**Searching crystals of space group Pm that contain sulfur for a wanted band gap**

Which of 12 crystals of space group Pm that contain sulfur has a band gap of 3.15 eV, within 0.06 eV? To find out, we run PBEsol calculations in CP2K, one candidate per run. For the structures, we used ones already relaxed with r2SCAN, a separate method from the one used here.

Here is the mean atomic mass of each candidate, which is already known:

| candidate | mean atomic mass (u) |
|---|---|
| ZnHg3SeS3 | 105 |
| Zr4S5O3 | 48 |
| NaAgH2S2 | 33 |
| NaCuH2S2 | 25 |
| RbAuH2S2 | 58 |
| NaAuH2S2 | 48 |
| ZnCd3SeS3 | 72 |
| Cd4Te2SeS | 102 |
| KAuH2S2 | 50 |
| ZnPb3SeS3 | 108 |
| NaLiH2S2 | 16 |
| LiAuH2S2 | 45 |

Here is what guides the choice: among crystals of space group Pm that contain sulfur, a higher mean atomic mass mostly goes with a smaller band gap, going by earlier results. First up is Cd4Te2SeS, at 0.00 eV. This undershoots. The search turns to NaLiH2S2, whose mean atomic mass is lower at 16 u. The result is 3.17 eV. Here we have it: this crystal is the one we wanted.